## Finding the biaxial strain in the (100) plane at which HfPtSe4 (P2/m) reaches a target in-plane stress

The question addressed here is which biaxial strain in the (100) plane brings the in-plane stress of HfPtSe4 (P2/m) to −2.774 GPa, to within 0.300 GPa, and it is answered by a series of PBE+D3(BJ) calculations with VASP. Only the settings -2.4, -1.2, +1.2 and +2.4 % are admissible in the runs, which means that the search proceeds over these values alone.

At +1.2 %, the starting point of the search, the result is 1.357 GPa. As the current result is too high and more stretching needs more tensile stress, the search continues on the side this indicates, with −2.4 %. That run gives −2.704 GPa. Since this falls inside the tolerance, the search ends, after two runs in total.